InAlN2 (R-3m), minimum optical phonon frequency. Want 184.71 cm⁻¹, within 0.60 cm⁻¹. Will scan strain along [0001] under uniaxial stress. LDA calculations in VASP. The available settings are 0, +0.75, +1.5 and +2.25 %. Nothing in between can be run.

Run 1, at 0 %, gives 188.38 cm⁻¹.

Too high at the first run, which sat at the edge of the settings. So we can only go one way. The next run uses +0.75 %. Result: 184.29 cm⁻¹.

That is within the tolerance. We stop here.